## Selection of a crystal by maximum zone-centre phonon frequency without LO shift from crystals of space group F222

We screen 12 crystals of space group F222 for a maximum zone-centre phonon frequency without LO shift of 410.59 cm⁻¹, within 5.00 cm⁻¹, calculating one candidate after another with MACE-MPA-0 in MACE.

The volume per atom of each candidate is known from earlier calculations:

```json
[
  {"candidate": "TiNbSi4", "volume per atom (Å³)": 14.496},
  {"candidate": "HfWSi4", "volume per atom (Å³)": 14.769},
  {"candidate": "ScVSi4", "volume per atom (Å³)": 14.237},
  {"candidate": "HfMoSi4", "volume per atom (Å³)": 14.879},
  {"candidate": "HfTiSi4", "volume per atom (Å³)": 15.154},
  {"candidate": "TiNbGe4", "volume per atom (Å³)": 16.248},
  {"candidate": "GaIn3Te2Se2", "volume per atom (Å³)": 30.519},
  {"candidate": "NbNiSi2Ge2", "volume per atom (Å³)": 14.578},
  {"candidate": "TiVSi4", "volume per atom (Å³)": 13.220},
  {"candidate": "VMoSi4", "volume per atom (Å³)": 13.026},
  {"candidate": "Si3GeSn2", "volume per atom (Å³)": 20.280},
  {"candidate": "Si3GePb2", "volume per atom (Å³)": 22.363}
]
```

The choice is guided by earlier results for crystals of space group F222: where the volume per atom is larger, the maximum zone-centre phonon frequency without LO shift is mostly lower.

1. The search begins with GaIn3Te2Se2, at 208.66 cm⁻¹.
2. The result is too low. Next is TiNbSi4, whose volume per atom is smaller (14.496 Å³), giving 383.30 cm⁻¹.
3. The value is below the target. A candidate with a smaller volume per atom, TiVSi4 at 13.220 Å³, gives 410.80 cm⁻¹.

The result meets the target of 410.59 cm⁻¹ within tolerance, and the search ends with this crystal after three runs.